### Matching a required electron affinity within films that contain indium

Candidates are taken from 13 films that contain indium and calculated one by one with GPAW at the PBE+D3 level, until one has an electron affinity within 0.030 eV of 3.761 eV. The calculations use structures previously relaxed with PBEsol.

The band gap of each candidate is known from earlier calculations:

| candidate | crystal structure | film | band gap (eV) |
|---|---|---|---|
| GaInBP3(11-20) | P3m1 | 3.7 Å | 1.65 |
| GaInSbAs(11-20) | P3m1 | 4.3 Å | 1.42 |
| Ga3InSbAs3(010) | Cm | 10.4 Å | 0.69 |
| AlInSbAs(11-20) | R3m | 6.5 Å | 0.25 |
| In2SbP(11-20) | R3m | 8.8 Å | 0.95 |
| GaInP2(11-20) | R3m | 8.0 Å | 1.34 |
| AlGaInP3(11-20) | P3m1 | 4.0 Å | 1.98 |
| AlGaInSb3(010) | Cm | 19.9 Å | 0.62 |
| GaIn2P3(11-20) | P3m1 | 6.1 Å | 0.60 |
| InAs(110) | zinc blende | 4.3 Å | 1.54 |
| InCuSe2(110) | I-42d | 8.2 Å | 0.68 |
| GaInO3(0001) | R-3 | 9.4 Å | 1.90 |
| GaInN2(010) | Pmc2_1 | 5.8 Å | 0.97 |

Earlier results for films that contain indium show that those with a larger band gap mostly have a smaller electron affinity. This guides the choice of candidates.

The search starts with AlGaInSb3(010), which gives 3.795 eV. Above target. A candidate with a larger band gap is taken: InCuSe2(110), band gap = 0.68 eV, giving 4.317 eV. For InCuSe2(110), the deviation from the target increased despite the trend in band gap. The rule of thumb does not hold in every case. Since the value is above the target, InAs(110) is chosen for its larger band gap (1.54 eV). Result: 3.523 eV. Linear estimate from the last two results: band gap ≈ 1.28 eV. Nearest remaining candidate: GaInP2(11-20) (1.34 eV), result 3.981 eV. Fitting a straight line to the last two points gives a band gap of about 1.44 eV. GaInSbAs(11-20), at 1.42 eV, is the nearest match left. It yields 3.760 eV. This is the crystal being searched for, and the search ends.